# A target density among crystals that contain chlorine

Using SCAN in VASP, we calculate the density of 14 crystals that contain chlorine one at a time until one comes to 3.8 g/cm³, within 0.1 g/cm³.

The mean atomic mass is already known for every candidate and is listed below.

| candidate | mean atomic mass (u) |
|---|---|
| CaClF (P4/nmm) | 32 |
| Cs2SnCl6 (Fm-3m) | 66 |
| MgCdAsCl (P-6m2) | 62 |
| Cs2AgBiCl6 (Fm-3m) | 80 |
| Cs3RbCl4 (Im-3m) | 78 |
| MgCl2 (rutile) | 32 |
| RbZn2BCl2O3 (R32) | 38 |
| LaClO (P4/nmm) | 63 |
| CsInCl3 (Fm-3m) | 71 |
| BaCl2 (fluorite) | 69 |
| Cs2AgSbCl6 (Fm-3m) | 71 |
| CsGeCl3 (cubic perovskite) | 62 |
| Rb3ScCl6 (Fm-3m) | 51 |
| CaCl2 (Pnnm) | 37 |

For crystals that contain chlorine, previous results suggest that the density is mostly higher where the mean atomic mass is higher. The choice is guided by this. We start with Cs2AgBiCl6, whose density comes out as 4.2 g/cm³. The result lies above the target. We therefore move to CsInCl3, with a lower mean atomic mass of 71 u, and obtain 3.6 g/cm³. To bring the value up, we pick Cs3RbCl4, whose mean atomic mass of 78 u is higher. This yields 3.8 g/cm³. That matches 3.8 g/cm³ within the tolerance, so this crystal is the one sought, found after three runs.